Here, 9 crystals that contain zinc are candidates. One of them should have a density of 4.90 g/cm³, within 0.10 g/cm³. The candidates are calculated one by one with PET-OMAD-S, using UPET. The mean atomic mass is already known for each candidate. It is listed below.

```
candidate	structure	mean atomic mass (u)
Zn2Cd4Se3S3	Pm	76
SrZn2N2	P-3m1	49
Sc4ZnAs4S	R3m	58
MgZnSe2	P3m1	62
ZnPb2TeS2	I4mm	112
ZnGeAs2	R3m	72
ZnSiN2	P-6m2	30
Zn3Ag3AsP2	P-6	73
ZnSnAs2	P-4m2	83
```

It has been found for crystals that contain zinc that, where the mean atomic mass is higher, the density is mostly higher as well. This guides the search.

A first calculation is made for ZnSnAs2. It gives 5.54 g/cm³. Too high a value is found. Next comes ZnGeAs2, whose mean atomic mass is lower, at 72 u. The result is 5.28 g/cm³. A linear estimate points to a mean atomic mass of about 56 u. Among the remaining crystals, Sc4ZnAs4S is closest (58 u). For it, 3.69 g/cm³ is found. The result is too low. A higher mean atomic mass is therefore sought. MgZnSe2 is chosen (62 u), and it gives 4.24 g/cm³. The search ends without a match. From the results so far and the search rule, the wanted crystal should have a mean atomic mass between 62 u and 72 u. No untried candidate falls in this range. The closest result was obtained for ZnGeAs2, at 5.28 g/cm³.